HSE06 calculations with the unnamed plane-wave code locate the biaxial strain in the (0001) plane giving NiPdO2 (R-3m) a strain normal to the plane of 0.54 % (tolerance 0.05 %). Calculations are available only at -1, -0.5, +0.5 and +1 %.

The first run, at −0.5 %, gives 0.27 %.

The current value is too low, and a crystal that is stretched in a plane usually gets thinner across it. The search therefore moves to −1 %, with 0.53 %.

The result lies within tolerance, so the search stops after two runs.